The aim is to find the biaxial strain in the (110) plane at which FeCo (CsCl type) has a volume per atom of 11.38 Å³ (tolerance 0.03 Å³). Calculations were run with PBEsol in VASP. The available settings are limited to 0, +1.5, +3 and +4.5 %.

Run 1 is at +4.5 % and gives 11.57 Å³.

The value so far is too high. Since stretching a crystal usually gives it more volume, the next run used +1.5 %, which gave 11.17 Å³.

The last two runs, joined by a straight line, point to about +3.1 %. Taking the nearest available setting, +3 %, gives 11.37 Å³.

The result falls within the tolerance, which completes the search.